Picking, from crystals of three elements, a crystal with a chosen effective hole mass

Suppose an effective hole mass of 0.415 mₑ is required, within 0.100 mₑ. Which of 11 crystals of three elements provides it? We calculate candidates one at a time, using CP2K 2026.2 with PBE. Before these calculations, all structures were relaxed with a different method, PBEsol.

Here are the candidates together with their band gap, taken from earlier calculations.

```
candidate,structure,band gap (eV)
In6AsP5,Cm,0.50
Y2Si2O7,C2/m,4.99
Al3InO6,Cm,3.20
AlGa4Sb5,I-4,0.38
Hf2GeO6,P-3m1,2.19
ZrSi3O8,P3m1,4.73
Sc3TaO7,C222_1,3.45
CaCO3,R-3c,5.11
B6PN5,R3,3.69
TaGaC2,P6_3mc,0.59
Ga2AsP,P-4m2,1.06
```

Earlier results for crystals of three elements show that those with a larger band gap mostly have a larger effective hole mass. This guides the choice of the next candidate.

To start, we take Al3InO6, which gives 2.843 mₑ. To bring the result down, the search picks a crystal with a smaller band gap: AlGa4Sb5 (0.38 eV). It gives 0.059 mₑ. By a straight line through the two latest results, the target lies near a band gap of 0.74 eV. Trying TaGaC2 (0.59 eV) gives 0.937 mₑ. To bring the value down, In6AsP5 is calculated (band gap 0.50 eV, smaller): 0.102 mₑ. Here the search ends without a result. By the rule that guided it and the outcome of the four runs, the wanted band gap lies between 0.50 eV and 0.59 eV. Since none of the untried candidates falls in that interval, there is nothing left to compute. The closest value obtained was 0.102 mₑ, for In6AsP5.